Which of 10 crystals of space group P4/mmm has a transverse speed of sound of 2.124 km/s, within 0.080 km/s? I calculate the transverse speed of sound with PET-OMAD-S in UPET, one candidate at a time.

From earlier calculations I already know the mean nearest-neighbour distance of every candidate:

| candidate | mean nearest-neighbour distance (Å) |
|---|---|
| Al2NiRh | 2.535 |
| RhRu | 2.656 |
| CsPbBrCl2 | 3.066 |
| TaCu | 2.726 |
| AlMoN2 | 2.076 |
| PtRh | 2.717 |
| TiMoN2 | 2.123 |
| CaPbTe2 | 3.191 |
| TaPtSi2 | 2.661 |
| Ca2SeS | 2.876 |

I choose the candidates using a trend from earlier results: among crystals of space group P4/mmm, the transverse speed of sound is mostly lower where the mean nearest-neighbour distance is larger.

I start with CsPbBrCl2. The calculation gives 1.285 km/s. This is too low, so I take a crystal with a smaller mean nearest-neighbour distance next: TaCu, whose mean nearest-neighbour distance is 2.726 Å. It gives 2.138 km/s. With this result I have found the crystal I was looking for.